Problem: which of the 11 films with (100) faces has an ionisation energy of 7.315 eV, to within 0.100 eV? The ionisation energy is calculated with PBE+D3(BJ) in GPAW, one candidate at a time. The crystal structures had previously been relaxed with PBEsol.

The candidates and their band gaps, as found in earlier calculations, are given in the table.

| candidate | crystal structure | film | band gap (eV) |
|---|---|---|---|
| Mg4ZnO5(100) | – | 13 Å, Mg at the surface | 0.2 |
| Mg10Zn3Sn2O15(100) | – | 13 Å, Sn at the surface | 0.9 |
| Ga2O3(100) | C2/m | 11.9 Å | 2.2 |
| Mg3H2Br2Cl2(100) | – | 7 Å, Br at the surface | 4.1 |
| AlGa2Sb3(100) | Imm2 | 8.7 Å | 0.6 |
| SnO2(100) | rutile | 9.5 Å | 1.5 |
| SiGeO4(100) | Cmmm | 6.1 Å | 3.1 |
| GeO2(100) | rutile | 11.1 Å | 1.9 |
| Mg3H2I2Cl2(100) | – | 7 Å, I at the surface | 2.5 |
| GaIn2P3(100) | I-4m2 | 10.1 Å | 1.0 |
| MgSiO3(100) | C2/m | 20.7 Å | 3.4 |

Earlier results suggest that, for films with (100) faces, a larger band gap usually comes with a higher ionisation energy, so we choose accordingly. We begin with Ga2O3(100), which gives 7.157 eV. The result is too low, so a crystal with a larger band gap comes next: Mg3H2I2Cl2(100), with a band gap of 2.5 eV. It gives 5.668 eV. The result for Mg3H2I2Cl2(100) moved away from the target, against the rule of thumb, so the band gap is not all that counts. The search continues. Since the value falls short of the target, we choose a larger band gap: Mg3H2Br2Cl2(100) (4.1 eV), which gives 7.318 eV. That is close enough to the target, so this crystal is the answer.